Screening crystals of space group R3m for a target band gap

The search covers 11 crystals of space group R3m, with a target band gap of 1.71 eV and a tolerance of 0.10 eV. The band gap of one candidate at a time is calculated with G0W0@PBE in VASP. All structures were relaxed with PBEsol before these calculations. The candidates and their known mean atomic mass are as follows.

```
candidate   mean atomic mass (u)
ScAlN2                        25
Zr2AuRhSn2                   120
Tl3SbS3                      119
InBN2                         38
ScZnGaO4                      35
YGaN2                         47
GaBN2                         27
NaSbTeSe                      88
ZrSiC2                        36
AlBN2                         16
RbClO3                        34
```

In earlier results for crystals of space group R3m, the band gap is mostly smaller when the mean atomic mass is higher. This relation is used to select the next candidate.

The search starts with RbClO3, which gives 8.61 eV. The value lies above the target, so Zr2AuRhSn2, whose mean atomic mass is higher at 120 u, is calculated next. It gives 1.20 eV. A straight line through the last two results puts the target at a mean atomic mass of about 114 u. Of the remaining candidates, Tl3SbS3 comes nearest (119 u) and gives 1.76 eV. The search ends here, since this crystal meets the target within the tolerance.